Which of 9 sheets that contain sulfur has an electron affinity of 4.54 eV, within 0.04 eV? The electron affinity is calculated with optB86b-vdW in VASP 6.6.1 for one candidate at a time. The structures entering these calculations are those obtained earlier by relaxation with PBE+D3(BJ).

Previous calculations provide the band gap for all candidates.

| candidate | form | band gap (eV) |
|---|---|---|
| Zr2HfS6 | single layer | 1.1 |
| WMoS4 | single layer | 1.8 |
| MoS2 | 5 layers | 0.9 |
| ZrHf2S6 | 2 layers | 1.1 |
| HfS3 | 2 layers | 1.0 |
| Hf2TiS6 | single layer | 0.5 |
| Bi4Te2Se3S | 2 layers | 0.4 |
| TaReS4 | single layer | 1.3 |
| PtSnSe2S2 | single layer | 1.2 |

For sheets that contain sulfur, previous results indicate that the electron affinity is mostly smaller where the band gap is larger. The search uses this to select candidates. Bi4Te2Se3S is taken first, with a result of 5.00 eV. To bring the value down, a crystal with a larger band gap is needed. HfS3, with 1.0 eV, gives 5.00 eV. This is too high, so a crystal with a larger band gap comes next: TaReS4, with a band gap of 1.3 eV. It gives 4.52 eV. This crystal meets the target, and the search ends after three runs.